Which of 12 crystals of space group C2/m has a volume per atom of 9.7 Å³, within 0.3 Å³? To answer this, the volume per atom is calculated candidate by candidate at the PBE+U level using VASP.

Known values of the mean atomic mass for all candidates are summarised as follows.

```
candidate	mean atomic mass (u)
V4MnO10	27.9
Li4NbFe3O8	26.0
Ti2Cr2O7	28.3
Na2V3SbO8	32.0
BaY2Cr2O7	44.3
Gd3Ga7Cu4	86.7
V4CdO8	34.2
KZr2CoF11	32.6
VNiPb2O6	62.0
Li6Fe5NiO12	23.8
Ca2NiAs2O8	32.1
Li2MnO3	19.5
```

In the case of crystals of space group C2/m, earlier work shows that a higher mean atomic mass is largely associated with a larger volume per atom, and the search is steered accordingly.

VNiPb2O6 is calculated first and gives 12.2 Å³. With the value too high, a lower mean atomic mass is sought, and BaY2Cr2O7 (44.3 u) is selected. It returns 12.8 Å³. Contrary to expectation, BaY2Cr2O7 takes the result further from the target. The mean atomic mass is thus not all that matters, and the search proceeds. Since the result lies above the target, the next candidate should have a lower mean atomic mass. The choice is Li6Fe5NiO12 (23.8 u), giving 9.4 Å³. The target is reproduced within the tolerance, and this crystal is accordingly selected.